Runs with PBE in VASP were used to locate the thickness of a film with (11-20) faces at which the electron affinity of MgZnO2 (R-3m) equals 4.14 eV to within 0.02 eV. Runs are restricted to the following settings: 4.6, 6.1, 7.6 and 9.1 Å.

At 6.1 Å, the first calculation gives 3.91 eV. This falls short of the target. A second run at 7.6 Å is needed to see which way to move, and it gives 3.90 eV. The direction was wrong. A run on the other side, at 4.6 Å, gives 4.14 eV. That is within the tolerance, so the search stops here.